### Volume per atom of H4C9N2O (C2/m) tuned by pressure

Calculations with r2SCAN+D4 in the unnamed plane-wave code were used to find the pressure that brought the volume per atom of H4C9N2O (C2/m) to 8.37 Å³, within 0.08 Å³. Runs were possible only at 0, 2, 4 and 6 GPa.

Started at 0 GPa. Result: 9.64 Å³. Result too high. Because pressure lowers the volume per atom, the search moved to 4 GPa, which returned 8.31 Å³. The search ended here, since the result was inside the tolerance. Total: two runs. Interpolating between runs, exactly 8.37 Å³ would have been reached at about 3.82 GPa.